Finding a crystal with a given mean nearest-neighbour distance among crystals that contain antimony

Which of 12 crystals that contain antimony has a mean nearest-neighbour distance of 2.867 Å, to within 0.020 Å? Calculations with PBE+D3(BJ) in VASP 6.6.1, one candidate at a time, answer this. The table below gives the mean atomic mass of each candidate, which is already known.

| candidate | structure | mean atomic mass (u) |
|---|---|---|
| In4Sb4Te10SeS | P1 | 116.7 |
| AlSb | wurtzite | 74.4 |
| BiSb3Te6 | R3m | 134.0 |
| NbSbI4Cl4 | Pmmm | 86.4 |
| BiSbSe3 | P2_1/m | 113.5 |
| BiSbS4 | P-6m2 | 76.5 |
| GaSbSe3 | Pnma | 85.7 |
| BiSbI6 | P312 | 136.5 |
| Ga3SbTe6 | R3m | 109.7 |
| Sb4Te3Se3 | Pmn2_1 | 110.7 |
| VSbS4 | P6_3/mmc | 50.2 |
| ScSbSe3 | Pnma | 80.7 |

In earlier work on crystals that contain antimony, the mean nearest-neighbour distance has generally been larger where the mean atomic mass is higher, so we pick candidates with that in mind.

The first candidate is AlSb, and its mean nearest-neighbour distance comes out as 2.663 Å.

The value falls short of the target, which points to a higher mean atomic mass. The next candidate is Ga3SbTe6, with 109.7 u, giving 2.845 Å.

The last two results, taken on a straight line, reach the target at a mean atomic mass of approximately 114.0 u. The candidate closest to this value is BiSbSe3 (113.5 u), for which the result is 2.825 Å.

Contrary to the rule of thumb, BiSbSe3 takes us further from the target. The mean atomic mass evidently does not decide everything, and we carry on. Since the value is too low, a crystal with a higher mean atomic mass comes next. That is BiSb3Te6, at 134.0 u, and it yields 3.049 Å.

From a straight line through the last two results, the mean atomic mass we want is about 117.3 u. The nearest remaining candidate is In4Sb4Te10SeS (116.7 u), giving 2.858 Å.

This is the crystal we were looking for, so the search ends here.